Calculations with PBE in VASP 6.6.1 determine which pressure brings the lattice parameter a of Al2GaPtRu2 (Cmmm) to 4.180 Å, within 0.003 Å. For this search, runs are limited to 0, 2.5, 5, 7.5 and 10 GPa.

The first run, at 7.5 GPa, gives 4.194 Å.

With the result too high, the search turns to the side indicated by physics: pressure usually shortens the lattice parameters. Accordingly, 10 GPa is run next and returns 4.180 Å. The value is within the tolerance. The search ends.